Target for this search: a density of states near the Fermi level of 0.243 states/eV per atom, within 0.040 states/eV per atom, among 8 crystals of space group Pmmn. The candidates are calculated one by one with LDA in FLEUR. Prior to these calculations, all structures had been relaxed using PBEsol.

The mean atomic mass of each candidate, known beforehand, is given in the table below.

```
candidate  mean atomic mass (u)
ZrTaSi2                    82.1
AlCo3                      50.9
Ni3Ru                      69.3
Cu3Sn                      77.3
Cu2AuSn                   110.7
ZrHfSi2                    81.5
AlAg3                      87.6
AlNi3                      50.8
```

For crystals of space group Pmmn, previous results indicate that the density of states near the Fermi level is mostly lower when the mean atomic mass is higher. This is used to order the candidates. The search began with Ni3Ru. Its density of states near the Fermi level came out as 1.809 states/eV per atom. Too high. Following the rule of thumb, Cu2AuSn was chosen next for its higher mean atomic mass of 110.7 u, and it gave 0.259 states/eV per atom. The result matches the target of 0.243 states/eV per atom, so this is the crystal that was looked for. The search took two runs.